Finding the share of Si replaced by Ge that gives SiO2 (P6_3/mmc) the wanted formation energy

The question is at which share of Si replaced by Ge the formation energy of SiO2 (P6_3/mmc) reaches -1.638 eV/atom, within 0.060 eV/atom. We answer it with MACE-MPA-0+D3(BJ) calculations in MACE. The set of possible runs is limited to 0, 25, 50, 75 and 100 %.

We start at 0 % and get -2.962 eV/atom. So the opening run was at the edge of the range, and it gave too low a value. There is no room to go further out, which means every remaining candidate is on one side. We take 50 % next and get -2.312 eV/atom.

The last step helped but didn't get us there, so we push on to 75 %, which gives -1.984 eV/atom. Right direction, not far enough. So we continue to 100 % and get -1.669 eV/atom. That meets the target of -1.638 eV/atom within the tolerance. The search took four runs in total.